The aim was a formation energy of -0.5090 eV/atom for Al4As3P (Cm), with a tolerance of 0.0200 eV/atom, reached by varying the share of As replaced by Sb. All runs were done in UPET at the PET-MAD-S 1.6 level. Runs were available for 0, 33.3, 66.7 and 100 %, and only for these.

A first run was made at 100 %. It gave -0.3298 eV/atom. The first run used a setting at one end of the range and gave a value that was too high. The search therefore moved to the only side left and tried 66.7 %, which gave -0.4226 eV/atom.

Taking a straight line through the previous two runs, the target lay at about 36 %. 33.3 % was the nearest setting available and gave -0.5139 eV/atom. This result, -0.5139 eV/atom at 33.3 %, met the target, and the search stopped after three runs.

All runs are collected in the table below, in the sequence in which they were performed.

| share replaced (%) | formation energy (eV/atom) |
|---|---|
| 100 | -0.3298 |
| 66.7 | -0.4226 |
| 33.3 | -0.5139 |